Which of the crystals that contain zinc has the band gap we want?

Here we have 15 crystals that contain zinc, and we look for one with a band gap of 3.047 eV, within 0.100 eV. The band gap is calculated for one candidate at a time with PBEsol in FLEUR. A different method, PBE, was used earlier to relax the crystal structures. The table below lists the mean atomic mass of each candidate, which we already know.

| candidate | mean atomic mass (u) |
|---|---|
| ZnCd2 (I4/mmm) | 97 |
| ZnSnO3 (R-3) | 46 |
| LiZn2 (P6_3/mmc) | 46 |
| ZnGeO3 (R-3) | 37 |
| ZnO (wurtzite) | 41 |
| Mg4ZnO5 (I4/m) | 24 |
| ZrZn3 (P6_3/mmc) | 72 |
| Zn3Ni3AuPt (P-4m2) | 96 |
| ZnAl (Pmma) | 46 |
| MgZnF4 (I4_1/amd) | 28 |
| Ca2ZnCdSe4 (P4/mmm) | 72 |
| MgZnSe2 (R-3m) | 62 |
| Zn2SeS (R3m) | 60 |
| Zn2SO (P-4m2) | 45 |
| TaZn2 (P6_3/mmc) | 104 |

Here is a helpful pattern from earlier results: among crystals that contain zinc, the band gap mostly falls as the mean atomic mass rises. So we let the mean atomic mass guide our choice.

Our first candidate, Zn3Ni3AuPt, gives 0.000 eV.

We are below the target, which points to a lower mean atomic mass. The next candidate is ZnGeO3, with a mean atomic mass of 37 u, and it gives 2.050 eV.

Since the result is too low, the next candidate should have a lower mean atomic mass. We take Mg4ZnO5 (24 u) and get 3.072 eV.

This crystal meets the target of 3.047 eV, so no more candidates need to be checked. In total the search took three runs.